At what pressure does the lattice parameter a of ZrRu (CsCl type) reach 3.261 Å, within 0.002 Å? Calculations with PBE in SIESTA answer this. The choice of setting is limited to 0, 2, 4 and 8 GPa.

The first setting tried is 0 GPa. It yields 3.273 Å.

The result is too high, and pressure usually shortens the lattice parameters. So 2 GPa is the next setting. It yields 3.262 Å.

The target is 3.261 Å, and this result lies within the tolerance. We stop here.